### Finding a chosen formation energy among crystals of space group P4/mmm that contain sulfur

The target is a formation energy of −0.30 eV/atom, within 0.07 eV/atom. There are 11 crystals of space group P4/mmm that contain sulfur to choose from. Candidates are calculated one by one, using PBE in GPAW. The table lists the mean atomic mass of each candidate. These values are already known.

\begin{tabular}{lr}
\hline
candidate & mean atomic mass (u) \\
\hline
Zn4P2S & 50.8 \\
MgSn3Pb2S6 & 82.3 \\
Zn4Bi2S & 101.6 \\
Hg4As2S & 140.6 \\
Zn4Sb2S & 76.7 \\
Zn4As2S & 63.3 \\
Hf2SeSCl4 & 76.2 \\
Hg2TeS & 140.2 \\
CaTiSO2 & 30.4 \\
Sn2TeS & 99.3 \\
YPbPS & 89.8 \\
\hline
\end{tabular}

For crystals of space group P4/mmm that contain sulfur, earlier results link two properties. When the mean atomic mass is higher, the formation energy is mostly higher. The search follows this trend. The search begins with Hg2TeS. The formation energy is 0.31 eV/atom. The result is above the target. A crystal with a lower mean atomic mass is needed. Zn4Bi2S has a mean atomic mass of 101.6 u, and it gives 0.21 eV/atom. That is too high. So the next crystal should have a lower mean atomic mass. The choice is MgSn3Pb2S6, with a mean atomic mass of 82.3 u. It gives −0.59 eV/atom. The last two results define a straight line. That line meets the target at a mean atomic mass near 89.3 u. So YPbPS is next, at 89.8 u. It yields −1.06 eV/atom. YPbPS shows the limits of the guide. Its result is further from the target. The mean atomic mass does not explain everything. The search goes on. To bring the value up I go to a higher mean atomic mass: Sn2TeS at 99.3 u gives −0.26 eV/atom. The value lies within the tolerance. The crystal we wanted has been found.